## Which biaxial strain in the (0001) plane brings the mean nearest-neighbour distance of Pt4Bi7Sb (R3) to a set value

At which biaxial strain in the (0001) plane does Pt4Bi7Sb (R3) have a mean nearest-neighbour distance of 2.803 Å, within 0.002 Å? To find out, we run PET-OMat-S calculations in UPET at several settings. Here the available settings are -1.6, -0.8, 0, +0.8 and +1.6 %, and results exist for no others.

At 0 %, the first run gives a value of 2.786 Å.

We know that stretching a crystal usually moves its atoms apart. With the value so far too low, this tells us to continue with +1.6 %, and that run yields 2.803 Å. That is close enough to the target, and the search is complete after two runs.